Which share of In replaced by Ga gives In8SbAsP6 (Cm) a mean nearest-neighbour distance of 2.441 Å? The tolerance is 0.010 Å. Runs with AM05 in SIESTA settle this. The permitted settings are 0, 25, 62.5, 75 and 100 %. Runs at other settings are not possible.

The search starts at 100 %. The value there is 2.391 Å. The first setting tried was the outermost one available. The value it produced was too low. Only one direction is left open. The next run uses 75 % and returns 2.420 Å. Drawing a straight line through the last two results gives about 57 %. The closest setting available is 62.5 %. It yields 2.444 Å. The result matches the target of 2.441 Å within the tolerance. The search stops after three runs.